The task is to find the pressure at which ZrSi2O6 (C222) has a mean nearest-neighbour distance of 1.6510 Å, give or take 0.0010 Å. We use PBEsol in GPAW and try one setting after another. Only 0, 1.5, 3, 4.5 and 6 GPa are available as settings for the runs, and any answer must be chosen from among them.

We begin with a first run at 0 GPa, which gives 1.6659 Å. With a value that is too high, we can use what physics tells us to pick the next setting. In this case pressure usually brings the atoms closer together, which points toward 3 GPa, and that setting gives 1.6557 Å. From a linear estimate based on the latest two runs, the target should be reached at about 4.4 GPa. We choose 4.5 GPa as the nearest setting and obtain 1.6509 Å. The result lies within the tolerance, which means the search is finished. Reaching 1.6510 Å took three runs.

It helps to see the runs side by side, so the table that follows collects them in the order we ran them.

| pressure (GPa) | mean nearest-neighbour distance (Å) |
|---|---|
| 0 | 1.6659 |
| 3 | 1.6557 |
| 4.5 | 1.6509 |